I want the biaxial strain in the (10-10) plane at which Ti2C (R-3m) has a volume per atom of 12.80 Å³, to within 0.02 Å³. The runs are PBEsol calculations in VASP. I can only run the calculations at -1.5, -1, -0.5 and 0 %.

I start at 0 %, which gives 12.84 Å³. The last result is too high, and stretching a crystal usually gives it more volume. I therefore chose -1 % as the next setting. Result: 12.65 Å³. With the target between the values at -1 % and 0 %, I pick -0.5 % between them. It gives 12.75 Å³. Neither -0.5 % nor 0 % gets within the tolerance of the target, although 12.80 Å³ lies between their results and no setting lies between them. I record 0 % as closest, at 12.84 Å³. By linear interpolation, 12.80 Å³ would be reached at about -0.22 %.